The question is at which biaxial strain in the (11-20) plane the volume per atom of AgInTe2 (R3m) reaches 26.25 Å³, within 0.02 Å³. Calculations with PBEsol in GPAW 26.7.0 answer it. No settings other than -2.4, -1.6, -0.8 and 0 % were accessible to the calculations.

At 0 %, the first run yields 26.38 Å³. Since stretching a crystal usually gives it more volume and the present value is too high, −1.6 % is the natural next setting. It yields 26.08 Å³. A linear estimate from the last two runs puts the target near −0.69 %. The closest setting available is −0.8 %, which gives 26.24 Å³. This lies within the tolerance, and the search ends after three runs.